At which biaxial strain in its plane does the band gap of PbSe (single layer) reach 1.193 eV, within 0.010 eV? This is determined by calculations with PBEsol in Quantum ESPRESSO. Runs are possible only at the following settings: -1.2, 0, +1.2 and +2.4 %.

A first run at 0 % gives 1.129 eV. Result too low. A second setting, +2.4 %, is tested to fix the direction. It gives 1.254 eV. The last two runs, joined by a straight line, put the target near +1.2 %. At +1.2 %, the nearest available setting, 1.195 eV is obtained. The result lies within the tolerance of the target, so the search was ended after three runs.